At which share of Se replaced by Te does the density of AlCuSeS (P-4) come to 4.30 g/cm³, within 0.02 g/cm³? To answer this, r2SCAN calculations are run in GPAW at several settings. Only the settings 0, 25, 50, 75 and 100 % can be computed.

A first run is made at 75 %. It gives 4.49 g/cm³. The value so far is too high, but one run gives no direction. A second run at 100 % gives 4.58 g/cm³. From the last two runs, a linear estimate puts the target at about 22 %. The run is made at 25 %, the nearest available setting, and gives 4.29 g/cm³. This value matches 4.30 g/cm³ within the tolerance, which ends the search.